### Finding the share of Al replaced by In that gives GaAlN2 (P3m1) a desired transverse speed of sound

The question addressed here is at which share of Al replaced by In the transverse speed of sound of GaAlN2 (P3m1) reaches 4.405 km/s, within 0.090 km/s, and it is answered by r2SCAN calculations in the unnamed code. Calculations are available only at 0, 33.3, 66.7 and 100 %, so the answer can be given only in terms of these settings.

At 66.7 %, the initial run produces 3.864 km/s.

The result falls short of the target, and because one run gives no indication of direction, a second run at 33.3 % is needed. It returns 4.427 km/s. The result is thus within the tolerance, which concludes the search after two runs.